# Selection by electron affinity within films with (100) faces

The task is to identify, among 9 films with (100) faces, one with an electron affinity of 2.14 eV within 0.10 eV. Calculations with PW91 in GPAW 26.7.0 are carried out for one candidate at a time. Prior to these calculations, the crystal structures had been relaxed with PBE. Earlier calculations give the following values of the band gap for the candidates.

```
candidate         crystal structure    film  band gap (eV)
Pb3TeSe2(100)                  Immm   8.9 Å            0.9
Al3Ga2As2P3(100)               Imm2   5.9 Å            0.5
HfO2(100)                  P4_2/nmc  16.2 Å            3.7
SnO2(100)                      Pbcn   4.8 Å            1.2
ZrO2(100)                  P4_2/nmc   9.1 Å            2.9
GaIn2As2P(100)                 Imm2   6.3 Å            0.5
AlBiO3(100)                    C2/m  11.8 Å            2.5
SiGeO4(100)                    Cmmm  12.3 Å            2.6
GaInAsP(100)                 Pmn2_1   8.3 Å            1.2
```

Within films with (100) faces, earlier results suggest that the electron affinity is mostly smaller where the band gap is larger. The candidates are chosen with this in mind. The first candidate is Pb3TeSe2(100), whose electron affinity comes out as 3.61 eV. Because the result is too high, a candidate with a larger band gap followed, namely AlBiO3(100) with 2.5 eV. The calculated value is 3.48 eV. As the value is too high, the search moved to a larger band gap, taking HfO2(100) (3.7 eV). The outcome was 2.18 eV. This identifies the crystal sought, and no further candidates need to be examined.